At which biaxial strain in the (0001) plane does the strain normal to the plane of Si5SnC6 (P3m1) come to -0.42 %, to within 0.09 %? This is answered here by GFN1-xTB calculations using tblite 0.8.0. Calculations are available only at the settings -2.4, -1.2, +1.2 and +2.4 %.

At -2.4 %, a value of 1.00 % is obtained. Because a crystal that is stretched in a plane usually gets thinner across it, a value that is too high indicates on which side the search should continue. Accordingly, +1.2 % is tried next, and -0.45 % is obtained. The tolerance is met, and no further runs are needed. In all, two runs were made.